# Strain along [0001] under uniaxial stress as a means of fixing the transverse strain of Ga4SiPb (R3m)

The question is at which strain along [0001] under uniaxial stress the transverse strain of Ga4SiPb (R3m) comes to 0.42 % to within 0.08 %. It is answered by calculations with PBEsol in SIESTA. Calculations can be carried out at the following settings only: -2, -1, +1 and +2 %.

First setting: +2 %. Result: -0.73 %. The current result is too low. It is known that a crystal that is stretched in one direction usually shrinks across it, so the search moves to +1 %, where the value is -0.38 %. A straight line through the last two runs reaches the target at about -1.3 %. The nearest available setting is -1 %, which gives 0.38 %. With this result inside the tolerance, the search is concluded.

For reference, the complete set of runs is given below in the order of execution.

| strain (%) | transverse strain (%) |
|---|---|
| 2 | -0.73 |
| 1 | -0.38 |
| -1 | 0.38 |